Among 14 crystals of space group F-43m, one with a longitudinal speed of sound of 6.23 km/s, within 0.20 km/s, is to be found. Candidates are calculated one at a time with CHGNet 0.3.0 in the chgnet package.

Listed below is the mean atomic mass of each candidate, known beforehand.

```
candidate   mean atomic mass (u)
Be5Pd                      25.25
NaLuCo4O8                  40.12
CsRbGeF6                   45.00
MoTeS                      85.20
CoCuRh4O8                  47.29
CsRbSiF6                   40.05
Be5Au                      40.34
Be5Pt                      40.02
TiZn4SiO8                  33.25
NaLaTaAlO6                 46.58
ZnCdCo4O8                  38.68
PtTeS                     118.25
CaCdCo4O8                  36.87
CdCo4HgO8                  48.34
```

Among crystals of space group F-43m, a higher mean atomic mass has mostly gone with a lower longitudinal speed of sound in earlier results. The choice is guided by this.

CsRbGeF6 is calculated first. Its longitudinal speed of sound comes out as 2.35 km/s. The result is too low, so a crystal with a lower mean atomic mass is taken next: Be5Pd, with 25.25 u. It gives 6.20 km/s. The crystal sought has been found.